Among 13 crystals that contain hafnium, I wanted one with a Young's modulus of 321 GPa, to within 4 GPa. The Young's modulus was calculated with PET-OMat-S in UPET for one candidate at a time.

The table below gives the formation energy of each candidate, taken from earlier calculations.

```
candidate	formation energy (eV/atom)
HfTiNbN3 (I4mm)	-1.519
ZrHfC (Pmn2_1)	-0.646
ZrHf2WN4 (Cmmm)	-1.342
Hf2Nb4B5 (C2)	-0.521
ZrHf2WN4 (P-3m1)	-1.094
HfV7N8 (P2/m)	-1.119
Zr2Hf2NbN5 (I4/mmm)	-1.647
Hf3TiN2 (Cc)	-1.289
ZrHfRuN3 (P2_1/m)	-1.108
HfV2WSi4 (Pm)	-0.371
HfTiOs2As2 (Amm2)	-0.514
Hf2Nb2CrN5 (I4/mmm)	-1.171
Zr7HfC6N2 (C2/m)	-1.195
```

Earlier results for crystals that contain hafnium show that those with a higher formation energy mostly have a lower Young's modulus. I used this to guide the choice.

I started with HfV2WSi4, which gives 235 GPa. Since the result is below the target, I picked ZrHf2WN4 (P-3m1), with a lower formation energy of -1.094 eV/atom. Its result is 322 GPa. This crystal fits the target within the tolerance, and I stopped the search after two runs.